Which of 13 crystals that contain sulfur has a band gap of 0.83 eV, within 0.09 eV? The band gap is calculated for one candidate at a time. The calculations use HSE06@PBE in GPAW. These calculations used fixed structures. They had been relaxed earlier with r2SCAN. For each candidate, the mean atomic mass is known in advance. It is shown below.

| candidate | mean atomic mass (u) |
|---|---|
| CdHgS2 (Pmn2_1) | 94 |
| ZnBe5Cd3Hg3S12 (P31m) | 60 |
| In2CdS4 (Aem2) | 67 |
| LiAgGeS3 (P2_1) | 47 |
| HfS2 (Fd-3m) | 81 |
| Pb7SeS6 (C2/m) | 123 |
| Zr3HfS8 (P1) | 59 |
| Tl3AsSe2S (Cm) | 125 |
| Ge2SnS3 (Cm) | 60 |
| Ba2ZrHfS6 (P2_1/c) | 74 |
| Pb2SeS (P4/nmm) | 131 |
| Mg2SeS (Pmmn) | 40 |
| Cd6TeS5 (Cm) | 80 |

Earlier results cover crystals that contain sulfur. In them, the band gap is mostly smaller where the mean atomic mass is higher. This helps decide which candidate to try.

The first calculation is for Ba2ZrHfS6. It gives a band gap of 2.13 eV. The value is too high. The next crystal, Pb7SeS6, has a higher mean atomic mass: 123 u. It gives 0.78 eV. The value lies within the tolerance. The crystal we wanted has been found.